Required share of Ge replaced by Si for a given volume per atom of ZrMnIrGe (F-43m)

The question is at which share of Ge replaced by Si the volume per atom of ZrMnIrGe (F-43m) reaches 14.59 Å³, within 0.03 Å³. I answer it with PBEsol calculations in the unnamed plane-wave code. My runs are limited to 0, 33.3, 66.7 and 100 %.

A first calculation at 100 % yields 14.07 Å³. I began at one end of the available settings. The value was too low, so the only settings left to try were on one side, and I continued with 66.7 %. It gave 14.23 Å³. That step went the right way but not far enough, so I moved on to 33.3 %. It gives 14.40 Å³. Closer, but still short of the target. Going further, to 0 %, gives 14.57 Å³. That is within tolerance, so I stopped there.